Search over pressure for Co7SiGe (P3m1). Target lattice parameter a: 3.918 Å within 0.003 Å. Each run is a PBE calculation in VASP 6.6.1. The available settings are 0, 3, 6 and 9 GPa. No others can be run.

First setting 3 GPa. The value comes out as 3.951 Å. Current value: too high. Since pressure usually shortens the lattice parameters, the search moves toward 9 GPa. The run at 9 GPa gives 3.917 Å. This lies within the tolerance. The search ends.